## Mean nearest-neighbour distance across crystals of space group P-62m: search for a target value

Goal: among 11 crystals of space group P-62m, find one with a mean nearest-neighbour distance of 2.058 Å within 0.040 Å. Each candidate is calculated in turn with PBE using VASP 6.6.1. Known values of mean atomic mass for the candidates are as follows.

\begin{tabular}{lr}
\hline
candidate & mean atomic mass (u) \\
\hline
Rb5CuSe3 & 81 \\
Na2OsO4 & 43 \\
Ni6Sn2P & 69 \\
ZrHfRe2Si2 & 116 \\
ZrHfFe2Si2 & 73 \\
Cs5NaSe3 & 103 \\
MoN & 55 \\
CaAgGe & 74 \\
VIrSi & 90 \\
Co2NiPdAs2 & 72 \\
Ni6Pb2B & 86 \\
\hline
\end{tabular}

Among crystals of space group P-62m, earlier results show that a higher mean atomic mass mostly goes with a larger mean nearest-neighbour distance, and the choice follows this.

For Ni6Pb2B, the first candidate, the mean nearest-neighbour distance is 2.281 Å. Above target, so the search moves to a lower mean atomic mass: CaAgGe at 74 u gives 2.870 Å. This time the rule fails: CaAgGe moves away from the target, so more than mean atomic mass is at play. The search proceeds. Since the result exceeds the target, Na2OsO4 follows, with a lower mean atomic mass of 43 u, and yields 2.044 Å. With a result matching 2.058 Å, this crystal is the one looked for. It took three runs.